Using GPAW at the PBE0@PBE level, we calculate the ionisation energy of 11 sheets that contain tellurium one at a time until a value of 5.28 eV, within 0.05 eV, is found. Prior to these calculations, all structures were relaxed using PBE+D3(BJ).

The candidates are listed below together with their band gap, as obtained in earlier calculations.

```
candidate          form  band gap (eV)
BiSbTe2S   single layer          1.772
Bi5SbTe9       2 layers          1.320
MoTeSe         4 layers          1.488
Bi3SbTe6   single layer          1.958
As2Te3         3 layers          1.402
Bi2Te2Se       3 layers          1.013
BiSbTeSe2  single layer          1.992
MoTeS          2 layers          2.070
CdMoTeO6   single layer          5.458
Ga3TeSe2   single layer          3.189
Bi2TeSe2   single layer          2.310
```

The choice of candidates is guided by the observation, from earlier results for sheets that contain tellurium, that a larger band gap tends to coincide with a higher ionisation energy. The initial calculation, for CdMoTeO6, returns an ionisation energy of 9.32 eV. Since the result lies above the target, the next candidate should have a smaller band gap. The choice is As2Te3 (1.402 eV), giving 5.29 eV. As this matches the target within the tolerance, the crystal sought has been found and the search terminates.